Which share of N replaced by C gives Zr7HfN8 (C2/m) a lattice parameter c of 5.647 Å, within 0.010 Å? Runs with PET-OMat-S in UPET settle the question. Calculations are available only at the following settings: 0, 37.5, 62.5, 75 and 100 %.

A first run is made at 75 %. It gives 5.725 Å. A second run is needed to find the direction, since the value is too high. At 100 % it gives 5.758 Å. By a linear estimate, the target lies at about 16 %. The next run uses the nearest available setting, 0 %, and gives 5.618 Å. A straight line through the two latest runs gives about 21 %. Rounded to the nearest setting, 37.5 %, the run yields 5.671 Å. Between the adjacent settings 0 % and 37.5 % the result passes through 5.647 Å, but neither setting gives a value within the tolerance. The best available choice is 37.5 %, at 5.671 Å. The target would be reached at about 21 % on a straight line between the two results.